A screen of films with (11-20) faces that contain arsenic for a chosen electron affinity

The question was which of 13 films with (11-20) faces that contain arsenic had an electron affinity of 3.78 eV, within 0.03 eV. We calculated the electron affinity one candidate at a time, with HSE06 in VASP 6.6.1. The geometries came from an earlier relaxation with PBEsol. Earlier calculations gave the band gap of each candidate. The table lists them.

```
candidate	crystal structure	film	band gap (eV)
AlGaInAs3(11-20)	P3m1	8.2 Å	1.7
AlGa2BAs4(11-20)	P3m1	9.6 Å	1.5
CaCdAsBr(11-20)	P-6m2	4.8 Å	2.7
Al2BiAs(11-20)	P3m1	4.2 Å	2.2
Mg5Si5Bi2As8(11-20)	–	10 Å, Bi at the surface	0.7
GaAs(11-20)	wurtzite	8.0 Å	2.1
GaIn2As2P(11-20)	P3m1	4.2 Å	2.3
Al2GaSbAs2(11-20)	P3m1	6.2 Å	0.7
AlGa2As3(11-20)	P3m1	10.1 Å	1.4
KSn2AsBr2(11-20)	P-6m2	8.3 Å	0.9
Mg5Si5As8P2(11-20)	–	10 Å, P at the surface	1.0
In20Sb2As3P15(11-20)	–	10 Å, Sb at the surface	1.5
AlIn2SbAs2(11-20)	P3m1	8.7 Å	1.6
```

We relied on a trend seen in films with (11-20) faces that contain arsenic. Where the band gap was larger, the electron affinity was mostly smaller. The next candidate was picked on that basis.

A first calculation on AlGa2BAs4(11-20) gave an electron affinity of 3.85 eV.

Too high. The next candidate needed a larger band gap. AlGaInAs3(11-20) had 1.7 eV and gave 3.78 eV.

The crystal matched the target. We stopped here.